Searching indium-doped crystals for a target substitution energy

Among 9 indium-doped crystals, the crystal with a substitution energy of 3.304 eV, within 0.060 eV, was searched for by calculating candidates individually with PBEsol in GPAW.

For reference, the previously calculated change in volume per atom of each candidate is given in the table.

```
candidate,crystal structure,defect,change in volume (%)
Si3Ge4Sn,R3m,"In-doped, cell of 32 atoms",-0.3
AlGa5As6,P3m1,"In-doped, cell of 48 atoms",0.9
Ge5Sn3,P3m1,"In-doped, cell of 32 atoms",-0.2
Si3Pb,P-4m2,"In-doped, cell of 32 atoms",-0.5
Cu3Ge,P-6m2,"In-doped, cell of 36 atoms",1.5
MoSiC2,P-4m2,"In-doped, cell of 32 atoms",1.2
Cu2ZnSnSe4,I-4,"In-doped, cell of 32 atoms",-0.3
Mo5SiB2,I4/mcm,"In-doped, cell of 32 atoms",2.2
Al3Pt2,P-3m1,"In-doped, cell of 45 atoms",1.1
```

Among indium-doped crystals, earlier results show that a larger change in volume per atom generally goes with a higher substitution energy. This trend guided the choice of candidates. The initial candidate was In-doped Cu3Ge, whose substitution energy came out at 0.491 eV. With the result below the target, the search moved to In-doped Mo5SiB2, whose change in volume per atom is larger at 2.2 %, and obtained 3.302 eV. As the value lies within the tolerance, this is the crystal sought, found after two runs.